The aim is to find the strain along [001] under uniaxial stress that brings the band gap of SiO2 (rutile) to 7.9 eV, with a tolerance of 0.1 eV. Runs were done with G0W0@PBE in VASP. All structures were relaxed with PBEsol before these calculations were carried out. Runs can only be performed at the following settings: 0, +1.5, +3 and +4.5 %.

The first run, at +3 %, gives 7.7 eV. Because the value lies below the target and the direction is unknown after one run, a run at 0 % followed. It gives 8.2 eV.

From a straight line through the two most recent results, the target should be met near +1.8 %. The run was made at +1.5 %, the nearest possible setting, giving 7.9 eV. This falls within the tolerance, so the search is complete after three runs.

The runs are summarized in the following table, in chronological order.

| strain (%) | band gap (eV) |
|---|---|
| 3 | 7.7 |
| 0 | 8.2 |
| 1.5 | 7.9 |